The target is a volume per atom of 21.340 Å³ for FeSbSe3 (R3c), within 0.010 Å³. We calculate with SevenNet-0 in SevenNet to locate the strain along [11-20] under uniaxial stress that gives it. Runs are available at -1.6, -0.8, 0, +0.8 and +1.6 % and at no other setting.

The first run, at +1.6 %, gives 21.412 Å³. With the value too high, the study turns to the side that the physics favours, because stretching a crystal usually gives it more volume. It runs +0.8 % and obtains 21.343 Å³. This is within the tolerance, so the search ends.